A search over pressure for a chosen minimum direct gap of RuO4 (C2/c)

For RuO4 (C2/c), the question was at which pressure its minimum direct gap would equal 2.50 eV, to within 0.01 eV. Runs with r2SCAN+rVV10 in VASP were made to answer it. Runs could be performed only at 0, 2, 4 and 6 GPa.

The first run, at 0 GPa, gave 2.65 eV.

At the outermost setting the value was too high. This left the settings on one side only, and of these 2 GPa was taken next. It gave 2.56 eV.

Drawing a straight line through the last two results placed the target near 3.3 GPa. The closest setting available was 4 GPa, and it gave 2.50 eV.

This was within the tolerance, and the search ended there.

Each run described above appears in the table below, ordered by when it was made.

```
pressure (GPa)  minimum direct gap (eV)
0                                  2.65
2                                  2.56
4                                  2.50
```